### Finding a crystal with a chosen minimum direct gap among crystals of space group P-4m2

This entry searches 8 crystals of space group P-4m2 for a minimum direct gap of 0.45 eV. A deviation of 0.08 eV is accepted. Each candidate is calculated in turn with revPBE in GPAW 26.7.0. The structures used here come from an earlier relaxation with PBE. The candidates and their known mean atomic masses are listed below.

```
candidate,mean atomic mass (u)
HfTiS4,59.1
Zr3HfSe8,90.3
B4Sb3As,60.4
Zr3HfS8,59.1
Zr3HfO8,48.3
Al4Sb3As,68.5
HfTiO4,48.4
HfSiO4,45.1
```

Earlier results for crystals of space group P-4m2 show a trend. Those with a higher mean atomic mass mostly have a smaller minimum direct gap. This guides the choice of candidate.

1. Candidate one is Zr3HfS8. The calculated value is 0.84 eV.
2. This is above the target. The next candidate should have a higher mean atomic mass. The choice is B4Sb3As (60.4 u), which gives 0.70 eV.
3. The value is too high. The search moves to a higher mean atomic mass. For Al4Sb3As, with 68.5 u, the result is 0.94 eV.
4. The result for Al4Sb3As moved away from the target. This runs against the rule of thumb. So the mean atomic mass is not all that counts. The search goes on. Because the result is too high, a candidate with a higher mean atomic mass followed, namely Zr3HfSe8 with 90.3 u. The calculated value is 0.39 eV.

This result meets the target of 0.45 eV. The search ends with this crystal.